The question is at which strain along [100] under uniaxial stress the mean nearest-neighbour distance of Ba2SrTi3O9 (Cmmm) reaches 2.141 Å. A tolerance of 0.002 Å is allowed. Calculations with PBE in Quantum ESPRESSO answer it. The search is limited to the settings -2.4, -1.2, 0, +1.2 and +2.4 %.

The first run is at 0 %. It gives 2.152 Å. The value so far is too high. We know that stretching a crystal usually moves its atoms apart. The next setting is therefore −1.2 %. It gives 2.145 Å. Draw a straight line through the last two points. It meets the target near −1.9 %. At −2.4 %, the closest setting, we get 2.135 Å. Setting −2.4 % and setting −1.2 % sit next to each other. Their results enclose 2.141 Å. Neither is within the tolerance. We report −1.2 %, which gives 2.145 Å. The target would be reached at about −1.7 % by linear interpolation.